This search looks for the biaxial strain in the (001) plane that brings the minimum direct gap of W3MoO12 (P4) to 0.40 eV, to within 0.02 eV, using PBE in CP2K. These calculations started from structures already relaxed with PBEsol. Runs are available at -2, -1, 0 and +1 % and at no other settings.

Starting at 0 %, the calculation returns 0.67 eV. This result is above the target, and one run alone cannot show which way the setting should move, so the next run is made at +1 %, giving 0.39 eV. That falls inside the tolerance, which brings the search to a close. An interpolation between the runs puts the point of exactly 0.40 eV at roughly +0.96 %.